Candidates from a set of 10 crystals that contain lutetium are calculated one at a time with PET-OMAD-S in UPET, until one shows a mean nearest-neighbour distance of 2.7771 Å within 0.0400 Å. The table collects the mean atomic mass of the candidates, which we know before starting.

```
candidate   structure  mean atomic mass (u)
Lu2In3Sn3        Pmm2                   131
LuGaO3       P6_3/mmc                    59
LiLuCu2       Heusler                    77
LuAlSn           Imma                   107
LuPtBi       P4_2/mmc                   193
Lu2MgS4        spinel                    72
Lu4Ag2AuIr       R-3m                   163
LuNbO4           P2/c                    55
Lu3ZrSe4        Pm-3m                   117
LuNi2Si2       I4/mmm                    70
```

For crystals that contain lutetium, earlier results link a higher mean atomic mass to a larger mean nearest-neighbour distance in most cases, which directs the search.

1. For LuGaO3, the first candidate, we obtain a mean nearest-neighbour distance of 1.9948 Å.
2. To bring the value up, we select Lu2In3Sn3, whose mean atomic mass of 131 u is higher, and obtain 3.1678 Å.
3. The straight line through the last two results meets the target at a mean atomic mass of about 107 u, so LuAlSn, with 107 u, comes next. It gives 2.8891 Å.
4. Since the result is too high, the next candidate has a lower mean atomic mass. For LiLuCu2 (77 u), we obtain 2.7674 Å.

We reach the target with LiLuCu2, at 2.7674 Å, after four runs in total.